In this example we search among 10 crystals that contain indium. The goal is a formation energy of -1.23 eV/atom, within 0.05 eV/atom. We run PBE calculations in Quantum ESPRESSO, one candidate after another.

The mean atomic mass does not need to be calculated. The table below gives it for every candidate.

```
candidate,structure,mean atomic mass (u)
Al2InN3,Cm,35.13
NbInO4,Cmmm,45.29
Al2In2Sb3As,Pmm2,90.48
InNiCu,P3m1,79.02
InBP2,R3m,46.89
Y2GaInN4,Cm,52.30
InCuC2O6,R-3,29.84
GaInP2,P-4m2,61.62
ScGa2In3N6,P3m1,51.08
ZnIn6SiN8,P3m1,55.90
```

For crystals that contain indium, a higher mean atomic mass mostly goes with a higher formation energy. Earlier results show this. It helps us pick the next candidate.

Our first choice is ZnIn6SiN8. For it we obtain -0.05 eV/atom. The result is above what we want. We turn to InCuC2O6, which has a lower mean atomic mass of 29.84 u. Its calculation gives -1.22 eV/atom. This is the crystal we were looking for. The search stops here.